For HfWN2 (P-6m2), a uniaxial stress of -4.188 GPa is wanted, within 0.700 GPa. The strain along [1-100] under uniaxial stress that gives it is found from PBEsol calculations in VASP 6.6.1. The runs are limited to -3, -1.5, +1.5 and +3 %.

The search is started at +3 %. The result is 7.102 GPa.

+1.5 % is chosen next. The reason is that the current value is too high and more stretching needs more tensile stress. The run at +1.5 % gives 3.816 GPa.

The target is placed at about -2.2 % by a straight line through the last two runs. The run at -1.5 %, the nearest setting, gives -3.921 GPa.

The tolerance is met, so no further runs are needed.